**Finding the share of S replaced by Se for a set lattice parameter b in K2S3 (Cmc2_1)**

The task is to find the share of S replaced by Se that brings the lattice parameter b of K2S3 (Cmc2_1) to 10.3847 Å, within 0.0300 Å. Each run uses PET-MAD-S 1.6 in UPET. Only the settings 0, 33.3, 50 and 83.3 % are available for this search.

The first run, at 83.3 %, gives 10.4706 Å. The first result, from a setting at the end of the range, lies above the target. The remaining settings all lie on one side, and the search picks 33.3 % from them. This run returns 10.0407 Å. The target lies between the results at 33.3 % and 83.3 %, so the next run uses 50 %, which lies between them. It gives 10.3709 Å. The value falls within the tolerance of the target, which ends the search. Interpolation between the runs places exactly 10.3847 Å at about 54.6 %.